For NbReMo2S8 (single layer), the biaxial strain in its plane giving an ionisation energy of 5.66 eV within 0.01 eV is searched for, using PBEsol as implemented in GPAW. The settings considered here are restricted to 0, +1, +2 and +3 %.

At +2 %, a value of 5.57 eV is obtained.

This value is too low, and a single run does not show in which direction to proceed, so a second run is made at +1 %. It gives 5.61 eV.

A straight line through the last two runs reaches the target at about −0.2 %. The nearest available setting, 0 %, gives 5.65 eV.

The result is therefore sufficiently close to the target of 5.66 eV, and no further runs were needed.